Calculations with PBE in VASP 6.6.1 are used to find the biaxial strain in the (001) plane at which the minimum direct gap of GaAs (zinc blende) comes to 0.250 eV, within 0.006 eV. Calculations can be carried out only at the following settings: -3, -2, -1 and 0 %.

A first run was made at −1 %, giving 0.203 eV.

This value is too low, and from a single run the direction of the correction cannot be told, so a second run was made at 0 %. It gave 0.155 eV.

A linear estimate from the last two runs places the target near −2.0 %. The closest available setting is −2 %, where 0.247 eV was obtained.

The result lies within the tolerance of the target, and no further runs are made. In total, three runs were required.

All completed runs are given in the following table, listed in the order in which they were made.

| strain (%) | minimum direct gap (eV) |
|---|---|
| −1 | 0.203 |
| 0 | 0.155 |
| −2 | 0.247 |